The goal is a density of states near the Fermi level of 0.18 states/eV per atom, within 0.01 states/eV per atom, among 9 elemental crystals. We calculate candidates one by one with PBEsol+D3(BJ) in GPAW 26.7.0.

We start from the mean nearest-neighbour distance of each candidate, which earlier calculations provide. These values appear in the table below.

| candidate | structure | mean nearest-neighbour distance (Å) |
|---|---|---|
| Sn | diamond | 2.7944 |
| Al | bcc | 2.7465 |
| Bi | Pm-3m | 3.1765 |
| Mg | bcc | 3.0190 |
| Mg | fcc | 3.1190 |
| Al | P6_3/mmc | 2.7944 |
| Al | fcc | 2.8059 |
| Zn | hcp | 2.6036 |
| Au | fcc | 2.8699 |

Among elemental crystals, a larger mean nearest-neighbour distance mostly goes with a higher density of states near the Fermi level, according to earlier results. This guides which candidate we try.

The first candidate is Al (bcc), and its density of states near the Fermi level comes out as 0.41 states/eV per atom. Since the value is too high, we try Zn, which has a smaller mean nearest-neighbour distance (2.6036 Å). It gives 0.18 states/eV per atom. The search therefore ends with this crystal as the one we are looking for.